## Screening of crystals that contain calcium for a chosen value of the band gap

This search targets a band gap of 0.7 eV (within 0.1 eV) among 10 crystals that contain calcium. I calculate candidates one by one with PBEsol in VASP 6.6.1.

The table gives the formation energy of every candidate, as obtained in earlier calculations.

```
candidate	formation energy (eV/atom)
CaIn2Se4 (Aem2)	-0.85
CaRh2Ge2 (I4/mmm)	-0.83
Ca2AuBrO2 (R-3m)	-2.13
SrCaHfTiO6 (F-43m)	-3.32
Ca3NbVO8 (Cm)	-2.93
CaZn5CdCo5 (P3m1)	0.06
CaMgTi2O6 (Imm2)	-3.11
Ca2GaCuTe4 (I-42m)	-0.69
KCaZrNbO6 (F-43m)	-2.96
CaCoO3 (cubic perovskite)	-1.80
```

For crystals that contain calcium, earlier results indicate that the band gap is mostly smaller where the formation energy is higher. This guides my choice.

1. For the first candidate, Ca3NbVO8, the calculation gives 3.5 eV.
2. With the result above the target, I move to Ca2GaCuTe4, whose formation energy of -0.69 eV/atom is higher. The calculation gives 0.7 eV.

I therefore take this crystal as the one I was looking for, since its result meets the target within the tolerance. In total I made two runs.